Task: find which of 12 crystals of space group R-3m has a density of 11.03 g/cm³, within 0.20 g/cm³. Density calculated one candidate at a time with LDA in VASP.

Known mean atomic mass for all candidates:

| candidate | mean atomic mass (u) |
|---|---|
| NiAg | 83.28 |
| Ti2VB6 | 23.50 |
| TiMo | 71.91 |
| Mg4AlIn3 | 58.58 |
| CoNiSi4 | 38.33 |
| MgZrSb2 | 89.76 |
| Hf2Al3Ni | 82.77 |
| NaICl2 | 55.20 |
| Ge5SnN8 | 42.42 |
| GaInN2 | 53.14 |
| Zr3V2CN4 | 44.36 |
| Tl4C3 | 121.94 |

Guide for the search: in earlier results for crystals of space group R-3m, density mostly rises with mean atomic mass, a higher mean atomic mass going with a higher density.

Run 1, CoNiSi4: density 5.11 g/cm³.

To bring the result up, Tl4C3 is calculated next, with a higher mean atomic mass of 121.94 u. It gives 11.00 g/cm³.

This is the crystal sought. Search closed.